This search covers 11 crystals of space group R3m. The goal is an elastic constant C11 of 216.9 GPa, within 8.0 GPa. Candidates are calculated one at a time with PET-OMat-S in UPET 0.3.1.

The volume per atom of each candidate was calculated earlier. The next table gives these values.

| candidate | volume per atom (Å³) |
|---|---|
| NaTiNCl | 15.249 |
| Co2NiPtSi8 | 13.774 |
| HfTaVC2 | 12.635 |
| CaMnSeS | 21.692 |
| GaB3SbAs3 | 17.442 |
| VCrSiC | 11.138 |
| Al4SbAs2P | 24.374 |
| Cd3Hg2SeS4 | 27.210 |
| Al4InAs2P3 | 22.959 |
| CoNiPdIrSi8 | 14.431 |
| AlIn6As2P5 | 26.454 |

The choice is guided by earlier results for crystals of space group R3m. In those, the volume per atom and the elastic constant C11 mostly move in opposite directions. A larger volume per atom therefore points to a lower elastic constant C11. We begin with AlIn6As2P5, which gives 103.4 GPa. The last result is too low. We therefore try GaB3SbAs3, whose volume per atom of 17.442 Å³ is smaller. This gives 199.7 GPa. Draw a straight line through the last two points. It meets the target at a volume per atom of about 15.832 Å³. We take NaTiNCl, with 15.249 Å³, which gives 146.5 GPa. NaTiNCl did not behave as the rule of thumb predicts. Its result moved away from the target. The volume per atom is only a rough guide. We go on. We are below the target. Next is VCrSiC, with a smaller volume per atom of 11.138 Å³. Its result is 290.9 GPa. The last two results give a linear estimate. The target should lie at a volume per atom of about 13.245 Å³. Among those left, Co2NiPtSi8 is closest at 13.774 Å³. It yields 214.3 GPa. The tolerance is met. We have found the crystal we were looking for.